On the biaxial strain in the (001) plane required for a prescribed density of CaTiO3 (Pnma)

For CaTiO3 (Pnma), the biaxial strain in the (001) plane is sought that yields a density of 3.96 g/cm³, with a tolerance of 0.01 g/cm³. Answers are obtained from rigid-ion Morse calculations carried out with LAMMPS 22 Jul 2025. The set of settings at which runs were possible comprises -1, 0, +1 and +2 % and no others.

We begin at 0 %, which gives 4.02 g/cm³.

The value obtained so far is too high. Since stretching a crystal usually lowers its density, the next run used +1 %, which gave 3.97 g/cm³.

This value lies within the tolerance, and the search therefore ends after two runs.